At which biaxial strain in the (001) plane does Pt (fcc) attain a volume per atom of 14.985 Å³, to within 0.010 Å³? This was determined from MEAM calculations performed with LAMMPS 22 Jul 2025. Calculations are available only at the following settings: -0.8, 0, +0.8 and +1.6 %.

An initial calculation at 0 % yields 15.029 Å³. It is known that stretching a crystal usually gives it more volume. As the value so far was too high, the search moved to -0.8 %, where the result was 14.957 Å³. Between the neighbouring settings -0.8 % and 0 %, the computed values enclose the target of 14.985 Å³, yet both lie outside the tolerance. The best available result is therefore that of -0.8 %, 14.957 Å³. On linear interpolation, the target would be reached at approximately -0.49 %.